**The biaxial strain in its plane that gives Zr2TeSeS2 (single layer) a chosen band gap**

Task: find the biaxial strain in its plane at which the band gap of Zr2TeSeS2 (single layer) reaches 0.448 eV, within 0.040 eV. Calculations with r2SCAN+SOC in the unnamed code answer this. Geometries were taken from PBE relaxations done before these calculations. Runs are possible only at 0, +1.5, +3 and +6 %.

A first calculation at 0 % returns 0.155 eV. Run one took an extreme setting and fell short. Settings on one side are all that is left. Trying +1.5 % gives 0.363 eV. The last step went the right way but not far enough. Next comes +6 %, further on. It gives 0.876 eV. Results at +1.5 % and +6 % bracket the target. The next run is at +3 %, in between, giving 0.550 eV. Between +1.5 % and +3 %, two neighbouring settings, the result passes 0.448 eV. Neither is close enough. +1.5 % is nearest, with 0.363 eV. By a straight line, the target would be reached at about +2.2 %.

All runs described above are listed below in the order they were made.

| strain (%) | band gap (eV) |
|---|---|
| 0 | 0.155 |
| 1.5 | 0.363 |
| 6 | 0.876 |
| 3 | 0.550 |